# Finding the pressure that gives Os (hcp) a set lattice parameter c

The task was to find the pressure that brought the lattice parameter c of Os (hcp) to 4.297 Å, within 0.001 Å. Calculations were done with PBEsol in the unnamed plane-wave code. Only the settings 0, 1.5, 3, 4.5 and 6 GPa were accessible to the calculations.

We started at 3 GPa, which gave 4.301 Å. So far the value had been too high. As pressure usually shortens the lattice parameters, the search continued at 6 GPa, where the result was 4.293 Å. A straight line through the last two runs reached the target at about 4.5 GPa. The nearest available setting was 4.5 GPa, which gave 4.297 Å. This met the target of 4.297 Å within the tolerance after three runs in total.

The following table records each run in the sequence in which it was performed.

| pressure (GPa) | c (Å) |
|---|---|
| 3 | 4.301 |
| 6 | 4.293 |
| 4.5 | 4.297 |